# Choice of the strain along [001] under uniaxial stress for a wanted volume per atom in CoNiSiGe (Pm)

The volume per atom of CoNiSiGe (Pm) is to be brought to 12.330 Å³, within 0.004 Å³. The required strain along [001] under uniaxial stress is found by runs with PBEsol, done in VASP 6.6.1. Calculations can be carried out at -1, 0, +1 and +2 %, and at no other settings.

The starting point is 0 %. There, 12.268 Å³ is found.

The present value is too low. The side to search is set by a known relation: stretching a crystal usually gives it more volume. Accordingly +2 % is used. It yields 12.328 Å³.

With this, the tolerance is met after two runs. No further runs are made.